We sought the pressure at which the mean nearest-neighbour distance of Ni3Sn2S2 (R-3m) reaches 2.2856 Å, within 0.0030 Å, using PBEsol calculations in VASP 6.6.1. Runs can be carried out only at 0, 5, 10, 15 and 20 GPa, with no intermediate settings.

Starting at 0 GPa, we obtain 2.3151 Å. It is known that pressure usually brings the atoms closer together. As the value reached so far is too high, the search moves to the side this points to, where 10 GPa gives 2.2843 Å. The result lies close enough to 2.2856 Å to fall within the tolerance, and no further runs are needed. Interpolated between the runs, the setting giving precisely 2.2856 Å lies at about 9.58 GPa.